## Matching a wanted density of states near the Fermi level among crystals of space group I4mm

We have 12 crystals of space group I4mm and want one with a density of states near the Fermi level of 0.291 states/eV per atom, allowing 0.008 states/eV per atom. Calculations with PBEsol in FLEUR are made for one candidate at a time. We did not relax the structures with the same method: that step had already been done with r2SCAN. We start from the mean atomic mass of the candidates, known in advance and given in the following table.

| candidate | mean atomic mass (u) |
|---|---|
| SrNiGe3 | 72.84 |
| CuAgSn | 96.71 |
| LaIrSi3 | 83.08 |
| BaAuSi2Ge | 92.62 |
| BaAl2AuGe | 92.18 |
| Ti3NbMoN5 | 40.25 |
| ZrTi3NbN5 | 39.78 |
| SrRhGe3 | 81.68 |
| ZrTiMoN3 | 46.18 |
| Pd3W2MoSi3 | 96.35 |
| HfTi3NbN5 | 48.50 |
| In4BiSb3 | 129.19 |

For crystals of space group I4mm, earlier results suggest that mean atomic mass and density of states near the Fermi level mostly move in opposite directions. A candidate with a higher mean atomic mass is therefore likely to have a lower density of states near the Fermi level, and we choose accordingly.

1. First we calculate ZrTiMoN3 and find 0.493 states/eV per atom.
2. Since we are above the target, we choose a crystal with a higher mean atomic mass. LaIrSi3, at 83.08 u, gives 0.327 states/eV per atom.
3. A linear estimate from the last two results points to a mean atomic mass of about 91.08 u. Of those left, BaAl2AuGe is nearest at 92.18 u. It gives 0.293 states/eV per atom.

This crystal meets the requirement, which completes the search.